**Setting the band gap of KLaSn2O6 (P4/mmm) through the strain along [100] under uniaxial stress**

For KLaSn2O6 (P4/mmm), the strain along [100] under uniaxial stress is sought at which the band gap equals 1.289 eV within a tolerance of 0.020 eV. The calculations use PBEsol+D3(BJ) in GPAW 26.7.0. The structures used here are those obtained earlier by relaxation with r2SCAN. At settings other than -2.4, -1.2, 0, +1.2 and +2.4 %, no runs could be done.

A first run is made at 0 %. It gives 1.479 eV. Being too high, the result calls for a change of setting whose direction is not yet known. The run at +1.2 % gives 1.385 eV. A linear estimate from the last two results places the target near +2.4 %. The run is made at +2.4 %, the closest available setting, and yields 1.292 eV. With this value the tolerance is met, and the search is complete.